## Selection of a crystal by minimum optical phonon frequency from crystals that contain aluminium

Which of 12 crystals that contain aluminium has a minimum optical phonon frequency of 211.49 cm⁻¹ within 5.00 cm⁻¹ is determined by PBEsol calculations in GPAW 26.7.0, one candidate at a time.

The bulk modulus of each candidate is known from earlier calculations:

| candidate | bulk modulus (GPa) |
|---|---|
| Ba2TaAlO6 (P4/mmm) | 171.0 |
| AlCoCu2 (P4/mmm) | 178.2 |
| LiAlCd2Te4 (I-42m) | 35.3 |
| AlGa2SbAs2 (Imm2) | 65.9 |
| Al3In2AsP4 (Imm2) | 76.0 |
| Al3InP4 (P-43m) | 81.9 |
| BaAl2 (cubic Laves) | 46.7 |
| Al3SbP2 (P3m1) | 72.1 |
| Al2PN (R3m) | 108.9 |
| Al2GaSbAs2 (I-4m2) | 64.5 |
| Al3AsPN (P3m1) | 94.4 |
| AlCoNiRu (F-43m) | 217.0 |

The choice is guided by earlier results for crystals that contain aluminium: where the bulk modulus is higher, the minimum optical phonon frequency is mostly higher as well.

The search begins with AlCoCu2, at 175.55 cm⁻¹.

Too low, so we move to a higher bulk modulus: AlCoNiRu, with 217.0 GPa, gives 208.86 cm⁻¹.

With the target of 211.49 cm⁻¹ met within tolerance, this crystal ends the search. In total, two runs were made.